Finding the biaxial strain in the (100) plane at which MgSiO3 (Cm) reaches a wanted volume per atom

This search targets a volume per atom of 10.147 Å³ (within 0.008 Å³) for MgSiO3 (Cm), varying the biaxial strain in the (100) plane. All runs use rigid-ion Morse in LAMMPS 22 Jul 2025. Runs can be performed at -1.5, -0.75, 0, +0.75 and +1.5 %, but not at any intermediate setting.

Starting at 0 %, we obtain 10.100 Å³. The result so far is too low. Since stretching a crystal usually gives it more volume, we move to +1.5 %, which gives 10.171 Å³. By a linear estimate the target lies near +0.99 %. The nearest setting we can use is +0.75 %, which gives 10.133 Å³. No available setting meets the tolerance. The neighbours +0.75 % and +1.5 % bracket the target of 10.147 Å³, and +0.75 % comes closest at 10.133 Å³. Linear interpolation puts the target near +1.03 %.